This section searches 12 films that contain nitrogen for one with an electron affinity of 4.53 eV, within 0.07 eV, calculating one candidate at a time with PBEsol in the unnamed code. From earlier calculations, the band gap of every candidate is already known, as listed below.

```
candidate	crystal structure	film	band gap (eV)
ScAlGaN3(11-20)	P3m1	6.4 Å	1.951
Al2GaIn3N6(010)	Cm	5.0 Å	0.587
Mg2SbN3(110)	Cmc2_1	15.4 Å	1.201
Al4PN3(11-20)	P3m1	6.5 Å	1.414
Sc2GaN3(100)	Cmc2_1	16.1 Å	1.055
AlGaAsN(11-20)	P3m1	10.6 Å	0.298
GaInN2(010)	Cm	5.0 Å	0.644
In2AsN(11-20)	P3m1	7.7 Å	0.391
ScInN2(010)	Cm	8.9 Å	1.275
In6PN5(10-10)	P31m	5.5 Å	0.746
NaLi2Sc3N3Cl3(010)	Cm	5.0 Å	2.122
Sc5Al5In10P4N16(010)	–	8 Å, P at the surface	1.186
```

Guiding the choice is a trend seen in earlier results for films that contain nitrogen: a larger band gap mostly goes with a smaller electron affinity.

1. The first candidate is ScInN2(010), with an electron affinity of 3.28 eV.
2. The next candidate, Al2GaIn3N6(010), has a smaller band gap (0.587 eV), as the last result was too low. It gives 4.49 eV.

The target of 4.53 eV is met within the tolerance by this crystal, and no further candidates are needed.